# Selecting from crystals of space group P3m1 that contain oxygen by effective electron mass

The candidates are 11 crystals of space group P3m1 that contain oxygen. The goal is an effective electron mass of 0.55 mₑ, within 0.04 mₑ. Each candidate is calculated separately with PBEsol in the unnamed code.

The table below gives the known band gap of each candidate. The values are taken from earlier calculations.

| candidate | band gap (eV) |
|---|---|
| ZrSi2SnO8 | 3.2 |
| CaZnCd2O4 | 0.6 |
| ZrSiGe2O8 | 3.2 |
| HfSi2SnO8 | 3.1 |
| Si2GeSnO8 | 2.6 |
| CaZn5O6 | 0.8 |
| Si3SnO8 | 3.2 |
| ZrSiSn2O8 | 2.9 |
| LaY2ScO6 | 3.5 |
| MgZnSnO3 | 0.8 |
| MgZn7O8 | 0.9 |

In earlier results for crystals of space group P3m1 that contain oxygen, the band gap and the effective electron mass mostly rise together. Candidates with a larger band gap are therefore expected to have a larger effective electron mass. This guides the choice.

The search begins with CaZnCd2O4, which gives an effective electron mass of 0.19 mₑ. This result is too low. The next candidate therefore has a larger band gap. It is MgZn7O8, with a band gap of 0.9 eV. Its result is 0.17 mₑ. For MgZn7O8, the value went the wrong way. The band gap alone does not determine the result. The search goes on. Since the value is too low, the next crystal needs a larger band gap. Si2GeSnO8 has a band gap of 2.6 eV. Its calculated value is 0.56 mₑ. The target of 0.55 mₑ is met by this crystal. The search stops after three runs.